Using MACE-MPA-0 in MACE, we look for the share of Rb replaced by K that brings the mean nearest-neighbour distance of Rb4SeS4 (P-43m) to 2.755 Å, within 0.003 Å. The set of possible runs is fixed: 0, 25, 50, 75 and 100 %.

We start at 0 %, which gives 2.821 Å. The first setting tried sits at the edge of the range, and the result was too high. Only settings on one side are left to try. 50 % comes next and yields 2.787 Å.

From a straight line through the last two runs, the target should lie near 97 %. A run at 100 %, the nearest setting on offer, gives 2.755 Å. The result lies within the tolerance, which ends the search after three runs.